# Determination of the biaxial strain in the (001) plane that yields a prescribed band gap in MgAl4CdO8 (F-43m)

At which biaxial strain in the (001) plane does the band gap of MgAl4CdO8 (F-43m) come to 3.51 eV, within 0.02 eV? This is determined below with PBE in CP2K. The settings considered here are restricted to -3, -1.5, 0, +1.5 and +3 %.

At 0 %, a value of 3.48 eV is obtained. Since the value is too low and the direction of change is not yet known, a second calculation is carried out at -3 %, yielding 3.57 eV. A straight line through the last two runs reaches the target at about -1.0 %. The nearest available setting, -1.5 %, gives 3.52 eV. With this value, the target of 3.51 eV is met within the tolerance, so the search was ended after three runs.